GaSe (P-6m2): solving for the number of layers at a wanted electron affinity

For GaSe (P-6m2), I searched for the number of layers that gives an electron affinity of 4.37 eV within 0.01 eV, using LDA in VASP 6.6.1. Before these calculations, all crystal structures were relaxed with PBE+D3(BJ). There are no runs outside 1, 2, 3 and 4 layers, so intermediate settings cannot be checked.

Starting at 3 layers gives 4.47 eV. The value is above target. To find the direction, a second run at 4 layers gives 4.50 eV.

That step went the wrong way, so next is 1 layer, on the other side: 4.20 eV. With the target between the values at 1 layer and 3 layers, a run at 2 layers gives 4.37 eV. That is close enough to 4.37 eV to be within the tolerance, so no further runs are needed.